We search among 17 films with (100) faces for one with a minimum direct gap of 1.1 eV within 0.1 eV, computing one candidate at a time with PBEsol in Quantum ESPRESSO 7.5. For each candidate, the mean nearest-neighbour distance is known from earlier calculations. The table lists these values.

| candidate | crystal structure | film | mean nearest-neighbour distance (Å) |
|---|---|---|---|
| KLaTiO4(100) | P4/nmm | 3.8 Å | 2.057 |
| TiO2(100) | P4_2/mnm | 6.9 Å | 1.864 |
| Cs2IF(100) | P4/mbm | 4.4 Å | 3.000 |
| BaSrTiO4(100) | I4mm | 7.9 Å | 2.099 |
| YSc4N5(100) | I4/m | 14.4 Å | 2.151 |
| CsNa3O2(100) | C2/m | 6.7 Å | 2.384 |
| HfSnO4(100) | Cmmm | 16.9 Å | 2.033 |
| ZnGeN2(100) | Pna2_1 | 13.6 Å | 1.861 |
| Sc2InN3(100) | C2/m | 14.4 Å | 2.194 |
| Pb4TeSe3(100) | C2/m | 7.1 Å | 2.859 |
| GaIn4P5(100) | Imm2 | 6.1 Å | 2.457 |
| LiTaO3(100) | Cmcm | 6.6 Å | 1.875 |
| KLaTi2O6(100) | I-42m | 8.2 Å | 1.994 |
| AlBN2(100) | Pmn2_1 | 12.7 Å | 1.620 |
| ZrHfO4(100) | Pmmn | 7.1 Å | 2.008 |
| Be2Cd3TeS4(100) | I-4m2 | 7.7 Å | 2.274 |
| YVO4(100) | I4_1/amd | 7.1 Å | 1.788 |

Among films with (100) faces, a larger mean nearest-neighbour distance has mostly gone together with a smaller minimum direct gap in earlier results, and the search makes use of this. Candidate one is Pb4TeSe3(100), which yields 0.4 eV. To raise the result, we pick GaIn4P5(100), whose mean nearest-neighbour distance is smaller at 2.457 Å. The calculation gives 0.7 eV. A straight line through the two latest results points to a mean nearest-neighbour distance near 1.921 Å. Of the candidates left, LiTaO3(100) (1.875 Å) fits best. It gives 4.3 eV. From a linear estimate through the last two points, the target lies at a mean nearest-neighbour distance of about 2.392 Å. CsNa3O2(100), at 2.384 Å, comes closest and returns 1.1 eV. We accept CsNa3O2(100), which gives 1.1 eV and thus meets the target after four runs.